### Choice of pressure for a target maximum zone-centre phonon frequency without LO shift in HfO2 (P4_2/nmc)

We look for the pressure at which HfO2 (P4_2/nmc) has a maximum zone-centre phonon frequency without LO shift of 658 cm⁻¹, within 2 cm⁻¹. The runs use PBE in Quantum ESPRESSO 7.5. Only the following settings are available for calculation: 0, 2.5, 5, 7.5 and 10 GPa.

The search begins at 0 GPa, where the value is 651 cm⁻¹.

The first run, made at the end of the available range, gave too low a value. This leaves the settings on one side only. Of these, 2.5 GPa is next, and it yields 659 cm⁻¹. The result lies within the tolerance, and the search stops here, after two runs.